**Screening crystals that contain cadmium for a chosen electronic permittivity**

The search covers 10 crystals that contain cadmium, looking for an electronic permittivity of 2.53 within 0.30, and each candidate is calculated individually with PBE in Quantum ESPRESSO 7.5.

For each candidate, the band gap is known from previous calculations and is shown below.

<table>
<tr><th>candidate</th><th>structure</th><th>band gap (eV)</th></tr>
<tr><td>RbScCdN2</td><td>P-4m2</td><td>0.37</td></tr>
<tr><td>Al2CdS4</td><td>spinel</td><td>2.43</td></tr>
<tr><td>CdHSeCl</td><td>P6_3mc</td><td>1.68</td></tr>
<tr><td>CaZnCdS3</td><td>P3m1</td><td>1.51</td></tr>
<tr><td>Cd4P6ICl</td><td>C2</td><td>1.08</td></tr>
<tr><td>MgCd2S3</td><td>P3m1</td><td>1.49</td></tr>
<tr><td>BeCdSi2P4</td><td>I-4</td><td>1.36</td></tr>
<tr><td>CaCdF4</td><td>P4/mmm</td><td>4.04</td></tr>
<tr><td>MgCdTe2</td><td>P-4m2</td><td>1.37</td></tr>
<tr><td>Ba3CdF8</td><td>Pm-3m</td><td>4.48</td></tr>
</table>

The choice of candidates is guided by earlier results for crystals that contain cadmium, in which a larger band gap has mostly gone together with a lower electronic permittivity.

1. Starting with CaZnCdS3, the calculation gives 5.26.
2. The result is too high, so a crystal whose band gap is larger comes next. That is Al2CdS4 (2.43 eV), which gives 6.39.
3. For Al2CdS4 the value went the wrong way despite the rule of thumb, which shows that the band gap alone does not decide the outcome. Even so, the search goes on. Being too high, this calls for a candidate with a band gap that is larger. Ba3CdF8, at 4.48 eV, gives 2.46.

That matches the target of 2.53, and the search ends after three runs.